## Setting the strain along [100] under uniaxial stress to reach a target volume per atom in ZrW2MoN4 (P2/m)

We sought the strain along [100] under uniaxial stress at which the volume per atom of ZrW2MoN4 (P2/m) reaches 10.44 Å³, within 0.01 Å³. The volume per atom was calculated with PBEsol in VASP. Only -0.8, 0, +0.8 and +1.6 % are available as settings for the runs.

The first run, at 0 %, gives 10.37 Å³.

It is known that stretching a crystal usually gives it more volume. The result so far was too low, so the next setting was +0.8 %. This gave 10.41 Å³.

A straight line through the last two runs points to about +1.40 %. The run at +1.6 %, the nearest setting, gives 10.44 Å³.

The result is close enough to 10.44 Å³, so no further runs were needed.